So for LiO (P6_3/mmc), we're looking for the share of O replaced by S where the formation energy comes out at −1.0564 eV/atom, within 0.0300 eV/atom. The runs are MACE-MPA-0, done in MACE. We can't pick any setting we like. We can run at 0, 25, 50, 75 and 100 %, and only there.

We start at 0 %. That gives −1.5157 eV/atom. Too low at the extreme setting. So we can drop that end and look only the other way. 50 % is next. The result is −1.2199 eV/atom.

A linear estimate from the last two runs says about 78 %. Closest available is 75 %. It gives −1.0600 eV/atom. This one is within the tolerance. So we are finished. It took three runs.